## Biaxial strain in the (0001) plane as a handle on the in-plane stress of PdGeO2 (R-3m)

Let's find, for PdGeO2 (R-3m), the biaxial strain in the (0001) plane at which the in-plane stress is 2.50 GPa, allowing 0.40 GPa either way. The calculations are done with MACE-MPA-0 in MACE 0.3.16. Our options for the calculation are -2.4, -1.2, +1.2 and +2.4 %. Any answer has to be one of these.

At +2.4 %, the first calculation comes out at 3.62 GPa. With the value too high, and given that more stretching needs more tensile stress, the next setting to try is -1.2 %. It gives -1.84 GPa. A straight line through the last two runs hits the target at about +1.7 %. The nearest available setting is +1.2 %, and there we get 1.78 GPa. Between +1.2 % and +2.4 % the result crosses 2.50 GPa, but those are neighbouring settings and neither lands within the tolerance. We stop here. The best we have is +1.2 %, giving 1.78 GPa, and a linear estimate puts the crossing at about +1.7 %.

Now lining up the runs in the order they were made gives the following table.

| strain (%) | in-plane stress (GPa) |
|---|---|
| 2.4 | 3.62 |
| -1.2 | -1.84 |
| 1.2 | 1.78 |